**Mean nearest-neighbour distance across crystals that contain bismuth: locating a match**

Task: among 12 crystals that contain bismuth, find one with a mean nearest-neighbour distance of 2.118 Å, within 0.040 Å. The mean nearest-neighbour distance is calculated one candidate at a time with PW91 in SIESTA. The mean atomic mass is already known for every candidate:

```
candidate  structure  mean atomic mass (u)
TaBiO4          C2/c                 75.65
Sr2NbBiO6       Pmm2                 57.31
GeBiSbTe4      I-4m2                130.54
LiBiO2      I4_1/amd                 61.98
BaReBiSb      I4/mmm                163.57
AlBiO3           R3c                 56.79
K3Bi        P6_3/mmc                 81.57
LaAlBi2O6         R3                 67.98
Li3Bi          Fm-3m                 57.45
Au5Bi            R32                198.97
CaMnBi2       P4/nmm                128.24
LiCr4BiO8      I-4m2                 39.42
```

For crystals that contain bismuth, a higher mean atomic mass has mostly come with a larger mean nearest-neighbour distance in earlier results, and the choice uses this.

Li3Bi comes first, with a mean nearest-neighbour distance of 2.925 Å.

Too high. A crystal with a lower mean atomic mass comes next: LiCr4BiO8, at 39.42 u. It gives 2.035 Å.

Linear estimate from the last two results: a mean atomic mass near 41.10 u. Of the remaining candidates, AlBiO3, at 56.79 u, comes nearest. Result: 2.005 Å.

The rule of thumb fails for AlBiO3, whose result drifted from the target. More than mean atomic mass is at work. To bring the value up, the next candidate has a higher mean atomic mass: Sr2NbBiO6 (57.31 u). It returns 2.111 Å.

This is the crystal that was looked for.